A target formation energy among crystals of space group Cc

Calculations with PBEsol in VASP are run on 10 crystals of space group Cc in turn. The aim is a formation energy of -0.6148 eV/atom. The tolerance is 0.0200 eV/atom.

Earlier calculations provide the starting data. The table lists the volume per atom for each candidate.

```
candidate,volume per atom (Å³)
GaCuSeS,19.827
LiAsSe2,20.679
Si5GeSb8,28.375
SiGeP2O,18.590
AlGa2P3,20.219
In3AsP2,26.293
TaCu3As2I2,23.796
Al3AsP2,21.243
Ga3AsP2,20.888
AlGaInSb3,30.682
```

For crystals of space group Cc, earlier results show a trend. Where the volume per atom is larger, the formation energy is mostly higher. The choice of candidates follows this trend. Candidate one is GaCuSeS. It yields -0.5344 eV/atom. The value exceeds the target. A crystal with a smaller volume per atom is chosen next: SiGeP2O, at 18.590 Å³. It gives -0.6058 eV/atom. Its result matches the target of -0.6148 eV/atom within the tolerance. This crystal is the one sought.